# A search over the strain along [1-100] under uniaxial stress for a target band gap in Lu4ScAl2GaO12 (R3)

Here I looked for the strain along [1-100] under uniaxial stress that gives Lu4ScAl2GaO12 (R3) a band gap of 3.76 eV, allowing a deviation of 0.01 eV. All runs used PBEsol in VASP 6.6.1. One thing to be aware of is that the setting cannot be varied freely. Runs are possible at -1.2, 0, +1.2 and +2.4 % and at no other values.

Starting at 0 %, the value is 3.82 eV. This is above the target. With only one point it is not clear in which direction to move, so I tried +1.2 % next, which gives 3.76 eV. This result is within the tolerance, which ends the search.